This section searches for the biaxial strain in the (001) plane that gives C (diamond) a mean nearest-neighbour distance of 1.548 Å, with a tolerance of 0.002 Å. All runs use LCBOP, as implemented in LAMMPS. Calculations are available only at 0, +1.2, +2.4 and +3.6 %.

The first run, at 0 %, gives 1.544 Å.

The value so far is too low. Since stretching a crystal usually moves its atoms apart, the next setting is +1.2 %, which gives 1.555 Å. No setting meets the target. The target lies between the results for the neighbouring settings 0 % and +1.2 %, but neither is within the tolerance. The closest is 0 %, with 1.544 Å. Linear interpolation between the two results reaches 1.548 Å at about +0.4 %.